### Which biaxial strain in the (001) plane gives the target volume per atom in YAlGa2N4 (Pm)

The question is what biaxial strain in the (001) plane brings the volume per atom of YAlGa2N4 (Pm) to 12.13 Å³, give or take 0.02 Å³. It is settled by LDA calculations in VASP. Calculations are limited to -2.4, -1.6, -0.8 and 0 %.

Starting at -0.8 %, the value comes out at 12.20 Å³. The value so far is too high. Since stretching a crystal usually gives it more volume, the next setting is -2.4 %, on the side this points to. It gives 11.98 Å³. A straight line through the two latest points meets the target at roughly -1.31 %. Next is -1.6 %, the nearest available, giving 12.09 Å³. Closest result: -1.6 %, at 12.09 Å³. It is still outside the tolerance. The target of 12.13 Å³ falls between the results for the neighbouring settings -1.6 % and -0.8 %, and a straight line between them reaches it at about -1.31 %. No setting fits.

For reference, the runs above in the order they were made.

```
strain (%)  volume per atom (Å³)
-0.8                       12.20
-2.4                       11.98
-1.6                       12.09
```